At which biaxial strain in the (001) plane does the mean nearest-neighbour distance of Al4As3P (Amm2) come to 2.4427 Å, within 0.0009 Å? I answered this with calculations using PBE in VASP 6.6.1. Only 0, +0.75, +1.5 and +2.25 % can be used as settings.

The first run, at 0 %, gives 2.4360 Å. I found the value to be too low. As stretching a crystal usually moves its atoms apart, the next setting to try was +1.5 %, and it gave 2.4486 Å. Drawing a straight line through the two most recent results puts the target at roughly +0.80 %. The nearest setting I can use is +0.75 %. It gives 2.4423 Å. With 2.4423 Å at +0.75 %, the target is met after three runs.